# Finding the share of P replaced by Si that gives Al4SbAsP2 (Pm) a set lattice parameter c

At which share of P replaced by Si does the lattice parameter c of Al4SbAsP2 (Pm) reach 7.0926 Å, within 0.0020 Å? CHGNet 0.3.0 calculations in the chgnet package answer this. The available settings are 0, 8.33, 12.5 and 25 %, and no others.

The run at 25 % comes first and returns 7.1020 Å.

Since the first run, at an extreme setting, came out too high, the search can only move in one direction. 8.33 % is next and yields 7.0971 Å.

The change helped but was not enough. At 0 %, further along, the result is 7.0865 Å.

The search ends without a match. 0 % and 8.33 % are adjacent settings whose results bracket 7.0926 Å, but neither is within the tolerance. Closest: 8.33 %, giving 7.0971 Å. A straight line between the two reaches the target near 4.8 %.

Table of the runs described above, in the order made:

| share replaced (%) | c (Å) |
|---|---|
| 25 | 7.1020 |
| 8.33 | 7.0971 |
| 0 | 7.0865 |